Using PET-OMat-S in UPET 0.3.1, we calculate the transverse speed of sound of 9 crystals that contain gallium one by one until we find a transverse speed of sound of 3.00 km/s within 0.06 km/s.

From earlier calculations we have the following values of volume per atom for the candidates.

| candidate | structure | volume per atom (Å³) |
|---|---|---|
| Ga3As2P | I-4m2 | 22.80 |
| Ga2Pt9Sn | P-3m1 | 15.79 |
| Ga2InN3 | P3m1 | 13.17 |
| GaCuS2 | I-42d | 19.11 |
| AlGa6InSb8 | F-43m | 30.85 |
| YSc3GaN5 | R3m | 11.80 |
| AlGa5Sb2As4 | P1 | 25.73 |
| Ga5AsP3N | Imm2 | 19.28 |
| Li2AlGaGe2 | Ima2 | 18.25 |

What we know from crystals that contain gallium is that a larger volume per atom tends to come with a lower transverse speed of sound. The choice of candidates follows from this.

The first candidate is YSc3GaN5, and its transverse speed of sound comes out as 4.18 km/s.

The value exceeds the target. Next is Ga5AsP3N, with a larger volume per atom, namely 19.28 Å³. The calculation gives 3.36 km/s.

From the last two results, a linear estimate gives a volume per atom of about 22.56 Å³. Among the crystals not yet calculated, Ga3As2P is closest with 22.80 Å³. Its result is 2.92 km/s.

The search ends here without a match. From the results so far and the rule we used to guide the search, the crystal we want should have a volume per atom between 19.28 Å³ and 22.80 Å³, but none of the untried candidates falls in that range. The closest result was that of Ga3As2P, at 2.92 km/s.